Screening crystals that contain zinc by Grüneisen parameter: a guide for beginners

Our question is which of 13 crystals that contain zinc has a Grüneisen parameter of 0.832, allowing a tolerance of 0.040. We calculate the Grüneisen parameter with PBEsol in VASP, one candidate after another. For each candidate we also know the Debye temperature from previous calculations. These values are collected in the following table.

| candidate | structure | elastic Debye temperature (K) |
|---|---|---|
| MgZnO2 | I4_1/amd | 659.1 |
| ZnSnSb2 | I-42d | 214.9 |
| MgZn2Se3 | I-4m2 | 258.2 |
| Zn2BeS3 | P3m1 | 420.0 |
| Li2Zn2AsP | P-4m2 | 439.5 |
| Li4Mg3ZnAs4 | P-43m | 413.7 |
| ZnS | wurtzite | 351.9 |
| ZnHgS2 | P-4m2 | 230.6 |
| ZnBeCdTe3 | P3m1 | 216.2 |
| BaZn2Si2 | I4/mmm | 376.4 |
| ZnCu2GeS4 | I-42m | 358.2 |
| Mg3ZnO4 | Cm | 514.1 |
| ZnBeSe2 | P-4m2 | 341.4 |

Earlier results for crystals that contain zinc show that those with a higher Debye temperature mostly have a larger Grüneisen parameter as well, and we can use this to guide our choice. To get started, we calculate ZnSnSb2 and obtain 0.631. The result is too low. Following our rule, we turn to ZnHgS2, which has a higher Debye temperature of 230.6 K, and obtain 0.656. To bring the value up toward the target, we pick a crystal with a higher Debye temperature, namely MgZn2Se3 with 258.2 K. It yields 0.669. Since the result is too low, the next candidate should have a higher Debye temperature. ZnBeSe2, at 341.4 K, gives 0.857. With this result we have found the crystal we were after, and no further calculations are needed. In total, the search for 0.832 took four runs.